The goal here is to find, among 15 crystals of two elements, one with a mean nearest-neighbour distance of 2.831 Å, within 0.050 Å. Candidates were calculated one after another with HSE06 in VASP. We already know the mean atomic mass for all candidates, as shown below.

```
candidate   structure  mean atomic mass (u)
CoSi        CsCl type                 43.51
InSb         wurtzite                118.29
Zn3Sn      Cu3Au type                 78.71
GaO              Immm                 42.86
SiSn             Pmma                 73.40
CN               Pnnm                 13.01
SiS2            I-42d                 30.74
NiSi2        fluorite                 38.29
MgB2           P6/mmm                 15.31
SnSe        rock salt                 98.84
Ga2S3              Cc                 47.13
SiN              Pnnm                 21.05
AlSb        NiAs type                 74.37
BiO2             C2/c                 80.33
SnTe              R3m                123.16
```

For crystals of two elements, previous calculations suggest a simple rule: where the mean atomic mass is higher, the mean nearest-neighbour distance is mostly larger. The next candidate is picked accordingly. The search begins with BiO2, which gives 2.097 Å. Since the value is too low, the next candidate should have a higher mean atomic mass. That is SnTe, at 123.16 u, and it yields 3.095 Å. The last two results, joined by a straight line, suggest a mean atomic mass of about 111.83 u. The nearest candidate still available is InSb at 118.29 u. It gives 2.831 Å. That matches the target of 2.831 Å, and the search ends with this crystal.